## Search among sulfur-doped crystals for a crystal with a set change in volume per atom

Among 10 sulfur-doped crystals, a crystal with a change in volume per atom of 7.16 %, within 0.20 %, is sought. Candidates are calculated one after the other with PBEsol in Quantum ESPRESSO 7.5.

The distance to the site's neighbours of each candidate, as known from earlier calculations, is listed in the following table.

\begin{tabular}{lrrr}
\hline
candidate & crystal structure & defect & mean distance to neighbours (Å) \\
\hline
Nb2WCN2 & P3m1 & S-doped, cell of 24 atoms & 2.33 \\
Al3B5N8 & Cm & S-doped, cell of 32 atoms & 1.98 \\
Nb2N & P-31m & S-doped, cell of 27 atoms & 2.30 \\
Ti2InN & P6\_3/mmc & S-doped, cell of 32 atoms & 2.26 \\
AlGa3P2N2 & Pm & S-doped, cell of 32 atoms & 2.36 \\
Ti2AlN & P6\_3/mmc & S-doped, cell of 32 atoms & 2.23 \\
GaAl3N4 & P-43m & S-doped, cell of 32 atoms & 2.25 \\
LiF & wurtzite & S-doped, cell of 36 atoms & 2.34 \\
ZrHfTiN3 & Imm2 & S-doped, cell of 30 atoms & 2.43 \\
Al2AsP & R3m & S-doped, +1.5\% biaxial strain in the (0001) plane, cell of 28 atoms & 2.45 \\
\hline
\end{tabular}

Earlier results for sulfur-doped crystals show that those with a larger distance to the site's neighbours mostly have a smaller change in volume per atom. This trend is used to guide the choice of candidates.

1. A first calculation was made for S-doped Ti2AlN, giving 3.03 %.
2. To bring the result up, a candidate with a smaller distance to the site's neighbours is needed. The next calculation is for S-doped Al3B5N8, with a distance to the site's neighbours of 1.98 Å, and gives 7.21 %.

This crystal is therefore taken to be the one sought, and the search is concluded after two runs.